Strain along [100] under uniaxial stress needed for a given mean nearest-neighbour distance in WP2 (C2/m)

Target: a mean nearest-neighbour distance of 2.362 Å ± 0.001 Å for WP2 (C2/m). Setting varied: strain along [100] under uniaxial stress. Method: PBEsol, run in VASP. The accessible settings are limited to -2.25, -1.5, -0.75 and 0 %.

The search starts at -1.5 %, which gives 2.367 Å. So far the value is too high, and stretching a crystal usually moves its atoms apart. Hence the next run uses -2.25 %. Result: 2.362 Å. At -2.25 % the value is 2.362 Å, which meets the target of 2.362 Å. The search took two runs.